A wanted density for Cu3N (Pm-3m): finding the right pressure

A value of the pressure is looked for at which the density of Cu3N (Pm-3m) lies within 0.05 g/cm³ of 6.94 g/cm³. The calculations are done in the unnamed plane-wave code with LDA. Runs are restricted to a fixed set of settings, namely -1, 0, 0.9, 2.1, 4.5, 9, 15, 22.5 and 30 GPa.

First, the calculation is run at 30 GPa, giving 7.62 g/cm³. A value that is too high has been obtained. As pressure raises the density, the next run is made at 4.5 GPa. This run yields 6.79 g/cm³. By a linear estimate through the last two points, about 9.11 GPa would be needed. The run is therefore made at 9 GPa, the nearest available setting, and gives 6.96 g/cm³. The target is therefore met within the tolerance, and the search ends here after three runs.